### Finding the biaxial strain in the (001) plane at which Na4Ag4Te2SeS (I4mm) has the desired density

The aim is to find the biaxial strain in the (001) plane at which the density of Na4Ag4Te2SeS (I4mm) comes to 5.33 g/cm³, within 0.01 g/cm³. Calculations with PET-OMat-S+D3(BJ) in UPET 0.3.1 are used for this. Calculations are possible at 0, +1.2, +2.4 and +3.6 % and at no other settings.

The search begins at 0 %, with a result of 5.54 g/cm³. As stretching a crystal usually lowers its density, and the present result is too high, the setting +1.2 % lies on the appropriate side. Its run gives 5.47 g/cm³. The last two runs, joined by a straight line, point to about +3.6 %. At +3.6 %, the nearest setting available, the result is 5.33 g/cm³. Since this is within the tolerance, the search is closed, having taken three runs in total.